The volume per atom of TiPtSn (half-Heusler) depends on the biaxial strain in the (001) plane. We seek the setting that gives 20.41 Å³, within 0.06 Å³, using calculations with PBE in GPAW 26.7.0. The search is restricted to the settings at which runs can be performed, namely -3, -1.5, 0, +1.5 and +3 %.

Starting at -1.5 %, we obtain 19.83 Å³.

We know from physics that stretching a crystal usually gives it more volume. With the present value too low, the appropriate next setting is +1.5 %, and the calculation there gives 20.38 Å³. This value is close enough to 20.41 Å³, and the search is complete after two runs.